We're looking among 8 crystals of space group C2/m for one with a net spin moment per atom outside the frozen 4f shells of 0.9 μB, give or take 0.1 μB. Each candidate is calculated with PBE in VASP 6.6.1, one after the other.

Earlier calculations give us the volume per atom for each candidate. They are collected here:

| candidate | volume per atom (Å³) |
|---|---|
| DyY2Mn9Pt2 | 16.12 |
| Tm2CoGePb | 21.41 |
| Nd2CoSiGe | 21.25 |
| Tb3In7Co4 | 20.70 |
| Nd2Co19Si3 | 12.45 |
| Dy2Ga3Fe14C2 | 12.73 |
| Tm2MnGe3 | 20.02 |
| Tb2NiSi2 | 19.13 |

Earlier results for crystals of space group C2/m show that those with a larger volume per atom mostly have a smaller net spin moment per atom outside the frozen 4f shells. That gives us a way to choose the next candidate.

1. So we try Nd2CoSiGe first, and the net spin moment per atom outside the frozen 4f shells is 0.0 μB.
2. The result is below the target, so we pick a crystal with a smaller volume per atom, namely Nd2Co19Si3 at 12.45 Å³, and get 0.9 μB.

That meets the target of 0.9 μB within the tolerance, so this crystal is the answer. The search took two runs.